The task is to find, among 11 crystals of three elements, one whose minimum optical phonon frequency is 81 cm⁻¹ to within 3 cm⁻¹. Each candidate is calculated separately with PBE in VASP. We begin from earlier calculations, which give the following bulk modulus for the candidates.

```
candidate          bulk modulus (GPa)
Rb2Sn2O5 (P4/mmm)                  72
LuTlTe2 (R-3m)                     32
AlGa4P5 (I-4)                      78
CsKI2 (P-3m1)                       9
YGaN2 (P3m1)                      118
CaCuO2 (P4/mmm)                   120
InAg6Sn (P4/mmm)                   78
CsTlCl2 (P-3m1)                    15
MgHgO2 (P3m1)                      90
Sr2Ta2O7 (Fd-3m)                  153
Ga3As2P (I-4m2)                    66
```

In crystals of three elements, as earlier results show, the minimum optical phonon frequency is mostly higher where the bulk modulus is higher. This points to which candidate to take.

We begin with LuTlTe2. Its minimum optical phonon frequency comes out as 38 cm⁻¹. Too low. A higher bulk modulus should help, so the next candidate is AlGa4P5, with a bulk modulus of 78 GPa. It gives 112 cm⁻¹. A straight line through the last two results puts the target at a bulk modulus of about 59 GPa. Among the remaining candidates, Ga3As2P comes nearest, with 66 GPa, and gives 72 cm⁻¹. A linear estimate based on the last two results points to a bulk modulus of about 69 GPa. We take Rb2Sn2O5, whose bulk modulus of 72 GPa is closest among those left, and get 82 cm⁻¹. Since this result lies within the tolerance, this crystal is the one sought.